**Search of crystals of space group C2/m for a crystal of given bulk modulus**

This brief looks among 9 crystals of space group C2/m for one with a bulk modulus of 70 GPa, with a tolerance of 5 GPa. Runs use PBEsol in the unnamed plane-wave code, one candidate at a time. Earlier calculations give the volume per atom of each candidate:

```
candidate	volume per atom (Å³)
Mg6Se5S	19.75
YS2	22.14
Sc4AlInN6	10.94
Li3InCo2O6	8.91
ThZr2O6	14.44
NiCuAg2Sn4	19.80
Ti7NbN8	9.45
Ca3ZrHf2N6	12.83
Ca2MgHg3O6	15.67
```

Earlier results for crystals of space group C2/m show that those with a larger volume per atom mostly have a lower bulk modulus. I use this to guide the choice.

The first candidate is Li3InCo2O6, and its bulk modulus comes out as 127 GPa.

The result is above the target. Next is Ca3ZrHf2N6, whose volume per atom is larger at 12.83 Å³. It gives 178 GPa.

Contrary to the rule of thumb, the result for Ca3ZrHf2N6 drifted away from the target. The volume per atom is not the only factor. Since the value is too high, we try Mg6Se5S, which has a larger volume per atom of 19.75 Å³. Result: 67 GPa.

This is the crystal I was looking for, so the search ends here.